## Tuning the volume per atom of NbC (rock salt) through the pressure

We determine, through calculations with PBEsol in VASP, the pressure at which the volume per atom of NbC (rock salt) equals 10.80 Å³ within 0.01 Å³. Runs were possible at 0, 2, 4 and 6 GPa and at no other settings, which limits the question to these points.

The search opens with a run at 0 GPa, which gives 11.00 Å³. The value so far was too high. Because pressure lowers the volume per atom, the next run used 2 GPa, which gave 10.93 Å³. A straight line through the last two runs reaches the target at about 5.7 GPa. The nearest available setting is 6 GPa, which gives 10.80 Å³. The value is therefore acceptable, and the search concludes after three runs in total.